This section searches 10 films with (11-20) faces for one whose electron affinity is 4.426 eV, within 0.040 eV. Each candidate is calculated separately with PBEsol in VASP.

The band gap of each candidate, known from earlier calculations, is listed in the following table.

\begin{tabular}{lrrr}
\hline
candidate & crystal structure & film & band gap (eV) \\
\hline
Ga5In3As2N10(11-20) & – & 8 Å, As at the surface & 1.2 \\
La2SO2(11-20) & P-3m1 & 6.0 Å & 2.3 \\
In2PN(11-20) & R3m & 7.6 Å & 0.6 \\
InAs(11-20) & wurtzite & 8.6 Å & 1.1 \\
In5Sb2As3(11-20) & R3m & 8.9 Å & 0.7 \\
GaAgO2(11-20) & R-3m & 4.5 Å & 0.9 \\
MgZn3CdSe5(11-20) & R3m & 6.1 Å & 2.1 \\
InAlN2(11-20) & P3m1 & 5.0 Å & 0.7 \\
GaIn2AsN2(11-20) & P3m1 & 5.4 Å & 0.2 \\
MgZn4Se4S(11-20) & R3m & 6.0 Å & 2.2 \\
\hline
\end{tabular}

Previous results for films with (11-20) faces show band gap and electron affinity varying in opposite directions in most cases, those with a larger band gap having a smaller electron affinity. This was used to direct the search. For the first candidate, La2SO2(11-20), the electron affinity comes out as 1.768 eV. To raise the result, a candidate with a smaller band gap is selected: GaIn2AsN2(11-20) (0.2 eV), giving 4.598 eV. Since the result is too high, In2PN(11-20) is chosen next for its larger band gap of 0.6 eV. Its calculated value is 4.561 eV. A linear estimate from the last two results places the target near a band gap of 2.1 eV. The closest remaining candidate is MgZn3CdSe5(11-20) (2.1 eV), which gives 3.750 eV. The straight line through the two latest results indicates a band gap of about 0.8 eV. Among those left, GaAgO2(11-20), at 0.9 eV, is nearest. It yields 4.431 eV. This crystal is therefore the one sought.